A search among crystals that contain boron for a specified maximum zone-centre phonon frequency without LO shift

Among 14 crystals that contain boron, a crystal with a maximum zone-centre phonon frequency without LO shift of 573.2 cm⁻¹, within 30.0 cm⁻¹, is sought. The candidates are calculated individually with r2SCAN in the unnamed plane-wave code. Values of the mean nearest-neighbour distance, known from earlier calculations, are listed for all candidates below.

| candidate | structure | mean nearest-neighbour distance (Å) |
|---|---|---|
| GaB2Sb3 | P3m1 | 2.3347 |
| Ga3InBSb5 | R3m | 2.5657 |
| ZrVB2 | P4/mmm | 2.2931 |
| GaBPN | P3m1 | 1.7782 |
| GaCu2BS4 | I-42m | 2.0791 |
| Ba3BPO3 | P6_3/mmc | 2.1475 |
| Al3B2AsP4 | R3m | 2.1686 |
| InBP2 | P-4m2 | 2.1822 |
| Ga3BP3N | Cm | 1.9930 |
| NaBF4 | Cmcm | 1.5479 |
| GaB2P3 | P3m1 | 2.0242 |
| GaBSb2 | P-4m2 | 2.4178 |
| GaInB2N4 | P3m1 | 1.6778 |
| InBAs2 | R3m | 2.2306 |

Previous calculations on crystals that contain boron show that a lower maximum zone-centre phonon frequency without LO shift is mostly found together with a larger mean nearest-neighbour distance. The next candidate is chosen with this in mind.

The search starts with GaBSb2, and the result is 529.4 cm⁻¹. The result is too low, so a crystal with a smaller mean nearest-neighbour distance is taken next: GaB2Sb3, with a mean nearest-neighbour distance of 2.3347 Å. It gives 580.1 cm⁻¹. This crystal therefore meets the requirement, and the search concludes after two runs.